At which pressure does Si3Ge (Pmm2) reach a minimum direct gap of 0.44 eV, within 0.01 eV? This is answered with PBEsol calculations in GPAW. Only the settings 0, 1, 2, 3 and 4 GPa are available for calculation.

Run 1 is at 0 GPa and gives 0.50 eV. A value that is too high at the end of the range leaves only one direction open. This was the case for the first run. The next run used 2 GPa. The calculation gave 0.46 eV. Drawing a straight line through the last two runs gives about 3.0 GPa. At 3 GPa, the nearest available setting, the result is 0.44 eV. This is within the tolerance. The search is complete.